In this example we want to find the biaxial strain in the (10-10) plane at which the minimum direct gap of CuCSN (R3m) comes to 3.551 eV, within 0.020 eV. We answer this with calculations using HSE06 in VASP 6.6.1. Only -3, -2, -1 and 0 % are available as settings for the runs, and any answer must be chosen from among them.

We begin with a first run at 0 %, which gives 3.675 eV. Since the first run sat at the edge of the available settings and its value was too high, all remaining candidates lie on one side. Of these, -2 % comes next, and it gives 3.415 eV.

Using a straight line through the last two points, we estimate that the target lies at about -1.0 %. The run at -1 %, the nearest available setting, yields 3.550 eV. That result is close enough to the target, 3.551 eV, and the search ends after three runs.